# Tuning the electron affinity of SiC (wurtzite) by thickness of a hydrogen-capped film with (10-10) faces

For SiC (wurtzite), the electron affinity should reach 1.359 eV, give or take 0.040 eV. The setting varied is the thickness of a hydrogen-capped film with (10-10) faces, and each run uses r2SCAN in GPAW. Runs are available only at the following settings: 5.3, 8, 10.7 and 13.3 Å.

The first calculation is done at 8 Å and comes out at 1.768 eV.

Since the result lies above the target and one run says nothing about the trend, a second run is made at 5.3 Å. It yields 1.375 eV.

That falls within the tolerance, which completes the search in two runs.